**Locating a prescribed surface energy within a set of films with (11-20) faces**

The search covers 13 films with (11-20) faces. The target is a surface energy of 0.74 J/m² with a tolerance of 0.03 J/m², and each candidate is calculated singly with PBEsol in VASP. Earlier calculations give the mean nearest-neighbour distance of each candidate. The values are listed below.

```
candidate	crystal structure	film	mean nearest-neighbour distance (Å)
GaInAsP(11-20)	R3m	8.1 Å	2.4287
SnC(11-20)	P3m1	7.1 Å	1.8913
Ga5As4P(11-20)	R3m	4.0 Å	2.3666
PdPtTe2(11-20)	P-3m1	4.2 Å	2.6246
Al3Ga2As5(11-20)	R3m	8.0 Å	2.4378
LiCdO2(11-20)	R-3m	6.4 Å	2.0014
Li2NbBiO6(11-20)	R-3	5.2 Å	1.9402
Zn2SeS(11-20)	R3m	7.8 Å	2.3045
LiCoO2(11-20)	P6_3mc	7.0 Å	1.8690
Cd2TeSe(11-20)	R3m	4.5 Å	2.6192
Si3C(11-20)	R3m	9.9 Å	2.0002
Al2InSb3(11-20)	P3m1	4.4 Å	2.6565
Si2GeSnC2(11-20)	P3m1	5.2 Å	1.9690
```

Earlier work on films with (11-20) faces links the mean nearest-neighbour distance to the surface energy inversely. Where the mean nearest-neighbour distance is larger, the surface energy mostly falls. This guides the selection.

First, Al2InSb3(11-20) is examined. Its surface energy is 0.47 J/m².

The target lies above this value. The next crystal should have a smaller mean nearest-neighbour distance, and Al3Ga2As5(11-20), at 2.4378 Å, is chosen. Its result is 0.75 J/m².

This crystal meets the target of 0.74 J/m² within the tolerance. Two runs were needed in total.